The question is which of 9 crystals that contain strontium has a formation energy equal to -3.2414 eV/atom to within 0.0700 eV/atom. Candidates are calculated one after another with WC, using SIESTA.

The candidates and their volume per atom, as obtained in earlier calculations:

| candidate | structure | volume per atom (Å³) |
|---|---|---|
| Sr2TaFeO6 | P4/mmm | 12.4 |
| Sr3TiNb2O9 | P-3m1 | 12.7 |
| BaSrZr2O6 | I-42m | 14.2 |
| Sr3SnO | Pm-3m | 26.4 |
| Sr3ZrTi2O9 | P-3m1 | 12.6 |
| Sr2SO | Pmma | 21.5 |
| SrSb2O6 | P-31m | 14.8 |
| Sr2HfNbO6 | P4/mmm | 13.4 |
| Sr2CaTe3 | P-3m1 | 34.3 |

Earlier results for crystals that contain strontium show that those with a larger volume per atom mostly have a higher formation energy. This guides the choice of candidates.

1. The search begins with Sr2CaTe3, which gives -1.8032 eV/atom.
2. To lower the result, Sr2SO is chosen, whose volume per atom is smaller (21.5 Å³). Its value is -2.4668 eV/atom.
3. Above target. Selecting a smaller volume per atom: Sr2HfNbO6, volume per atom 13.4 Å³, result -3.2739 eV/atom.

The value lies within the tolerance around the target of -3.2414 eV/atom, so this crystal is the one sought.